The question for Ta2NbCN2 (Imm2) is which biaxial strain in the (001) plane puts its volume per atom at 11.67 Å³, allowing 0.03 Å³ either way. We find out with PET-OMat-S calculations in UPET. Calculations were possible only at -2, -1, 0, +1 and +2 %.

The first run, at 0 %, gives 11.83 Å³. The value so far is too high. Since stretching a crystal usually gives it more volume, the next setting should lie on the side that corrects this, so we try −2 %, which gives 11.55 Å³. Drawing a straight line through the last two results, we expect the target at about −1.1 %. The nearest setting we can use is −1 %. It gives 11.69 Å³. The result is within the tolerance, so the search is complete after three runs in total.

To keep track of them, the runs are listed here in the same order in which they were done.

```
strain (%),volume per atom (Å³)
0,11.83
-2,11.55
-1,11.69
```